Here the target is an electron affinity of 3.18 eV for MgZnO2 (P3m1), within 0.01 eV, and the quantity we vary is the thickness of a film with (11-20) faces. Calculations are done with PBE in SIESTA 5.4.2. Keep in mind that the geometries come from a PBEsol relaxation carried out beforehand. Keep in mind that calculations are available only at 4.9, 6.5, 8.2 and 9.8 Å, so the answer has to be one of these settings.

The calculation at 6.5 Å comes out at 3.13 eV.

Too low. To learn which direction helps, we make a second run at 9.8 Å and obtain 3.25 eV.

With the target bracketed by 6.5 Å and 9.8 Å, we choose 8.2 Å between them and get 3.18 eV.

The result lies within the tolerance, and we are done.